## The effective electron mass of crystals that contain tin: a screening study

To identify which of 11 crystals that contain tin has an effective electron mass of 0.41 mₑ, within 0.01 mₑ, candidates are calculated singly with LDA in SIESTA.

Previously calculated values of band gap are as follows.

| candidate | structure | band gap (eV) |
|---|---|---|
| ZrSi2GeSn2N8 | Pm | 1.515 |
| BaSnO3 | cubic perovskite | 0.592 |
| K2SnO3 | Pnma | 2.250 |
| K4SiSnO6 | P2_1/m | 2.857 |
| CdSnO3 | R-3 | 0.985 |
| Ti2SnPb3O9 | Cmmm | 2.314 |
| Sr2ZrSnO6 | C2/m | 3.837 |
| MgCdSn2O6 | R3 | 1.648 |
| BaZrSnPbO6 | Pmm2 | 3.061 |
| TiSnPb2O6 | I4mm | 2.480 |
| MgZnSn4O10 | Amm2 | 1.260 |

Among crystals that contain tin, those with a larger band gap have mostly had a larger effective electron mass in earlier results, and the search uses this as a guide.

Candidate 1 is ZrSi2GeSn2N8, and the result is 0.32 mₑ. With the result too low, the search turns to a larger band gap. MgCdSn2O6, with 1.648 eV, gives 0.22 mₑ. With MgCdSn2O6, the result moved away from the target instead of toward it. The band gap evidently does not account for everything, and the search continues. With the result too low, the search turns to a larger band gap. Ti2SnPb3O9, with 2.314 eV, gives 1.10 mₑ. The value lies above the target, so K2SnO3, whose band gap is smaller at 2.250 eV, is calculated next. It gives 0.41 mₑ. The search ends here, since this crystal meets the target within the tolerance.